# Finding the biaxial strain in the (0001) plane that gives ZnBeSe2 (R3m) a chosen c-axis lattice thermal conductivity at 300 K

At what biaxial strain in the (0001) plane does the c-axis lattice thermal conductivity at 300 K of ZnBeSe2 (R3m) come to 18.1 W/(m K), give or take 0.1 W/(m K)? This search answers the question with PET-OMAD-S calculations run in UPET. Runs are available at 0, +0.5, +1 and +1.5 % and at no other settings.

At 0 %, the starting point, the calculation yields 18.8 W/(m K). With the first run at a limit of the range and its value too high, the remaining choices all lie on one side. The run at +0.5 % yields 18.5 W/(m K). A straight line through the last two runs reaches the target at about +1.17 %. The nearest available setting is +1 %, which gives 18.1 W/(m K). With this result inside the tolerance, we stop after three runs.